The aim is to find, among 8 films with (110) faces, a crystal whose ionisation energy is 5.00 eV to within 0.09 eV. Each candidate is calculated in turn with PBEsol using GPAW 26.7.0 with local orbitals. The geometries used here come from an earlier relaxation with r2SCAN.

Earlier calculations already give the band gap for every candidate, as listed here:

```
candidate      crystal structure             film  band gap (eV)
Ba2YNbO6(110)              Fm-3m            6.0 Å          2.319
Ta2O5(110)                  C2/c            9.1 Å          2.889
SnPbTe2(110)              P4/mmm            9.5 Å          0.397
SiGe(110)            zinc blende  7.8 Å, H-capped          1.240
SiO2(110)                 C222_1            4.4 Å          6.077
CdGeP2(110)                I-42d            6.1 Å          0.633
BAs(110)             zinc blende           11.8 Å          0.175
MgGeP2(110)                I-42d            8.2 Å          1.019
```

Since earlier results for films with (110) faces show that a larger band gap mostly comes with a higher ionisation energy, that relation is used to decide which candidate to try. CdGeP2(110) was calculated first and gives an ionisation energy of 5.37 eV. The result is too high, so a crystal whose band gap is smaller comes next. That is BAs(110) (0.175 eV), which gives 5.04 eV. This is the crystal we were looking for, so the search stops here.